## Substitution energy across antimony-doped crystals that contain silicon: finding a crystal with a set value

Among 10 antimony-doped crystals that contain silicon, we search for one with a substitution energy of 1.71 eV within 0.10 eV, calculating each candidate separately with PET-OMat-S in UPET. From earlier calculations we already have the distance to the site's neighbours for every candidate:

<table>
<tr><th>candidate</th><th>crystal structure</th><th>defect</th><th>mean distance to neighbours (Å)</th></tr>
<tr><td>CdSiP2</td><td>I-42d</td><td>Sb-doped, cell of 32 atoms</td><td>2.5209</td></tr>
<tr><td>Pt3IrSi4</td><td>Pm</td><td>Sb-doped, cell of 32 atoms</td><td>2.7282</td></tr>
<tr><td>Si4GeSn3</td><td>P2</td><td>Sb-doped, cell of 32 atoms</td><td>2.7259</td></tr>
<tr><td>Si6GeSn5</td><td>P3m1</td><td>Sb-doped, cell of 36 atoms</td><td>2.7111</td></tr>
<tr><td>Si3GeSn</td><td>R3m</td><td>Sb-doped, cell of 30 atoms</td><td>2.6801</td></tr>
<tr><td>WSiGe</td><td>Cmmm</td><td>Sb-doped, cell of 36 atoms</td><td>2.7867</td></tr>
<tr><td>SiGe5N8</td><td>I-4</td><td>Sb-doped, cell of 28 atoms</td><td>1.9803</td></tr>
<tr><td>SiGe2Pb</td><td>R3m</td><td>Sb-doped, cell of 28 atoms</td><td>2.8082</td></tr>
<tr><td>MnSiN2</td><td>Pna2_1</td><td>Sb-doped, cell of 32 atoms</td><td>2.0137</td></tr>
<tr><td>Si5Ge3</td><td>P3m1</td><td>Sb-doped, cell of 32 atoms</td><td>2.6182</td></tr>
</table>

For antimony-doped crystals that contain silicon, a larger distance to the site's neighbours mostly goes with a lower substitution energy, as earlier results show. We use this to choose. To start, we take Sb-doped Si3GeSn, which gives 0.56 eV. As the value falls short of the target, the next candidate should have a smaller distance to the site's neighbours. This is Sb-doped CdSiP2, at 2.5209 Å, which gives 1.76 eV. That result matches the target of 1.71 eV, and the search stops after two runs.